We search 11 crystals that contain oxygen for one with an effective electron mass of 1.496 mₑ, within 0.050 mₑ. Each candidate is calculated in turn with optB88-vdW in CP2K 2026.2. We took the structures as relaxed with PBE and did not relax them again.

Earlier calculations give the minimum direct gap for every candidate, as listed here.

```
candidate,structure,minimum direct gap (eV)
LaLuAl2O6,R3,5.37
MgZn5O6,P31m,1.12
AlPO4,P3_121,5.70
ScTaO4,P2_1/c,3.73
Li2TiO3,C2/c,2.48
Sr3Ti2O7,I4/mmm,2.19
GaInO3,R32,1.53
Ba2ZrSnO6,Fm-3m,3.88
HfO2,P2_1/c,4.14
ZrHfO4,I4_1/a,4.43
Ba2TiSnO6,P4/mmm,2.52
```

Earlier results for crystals that contain oxygen show that those with a larger minimum direct gap mostly have a larger effective electron mass. This guides the choice of candidates.

Our first choice is ScTaO4, with a result of 1.441 mₑ.

This is too low, so we go to a crystal with a larger minimum direct gap: HfO2, whose minimum direct gap is 4.14 eV. It gives 1.476 mₑ.

This crystal is the one we were looking for.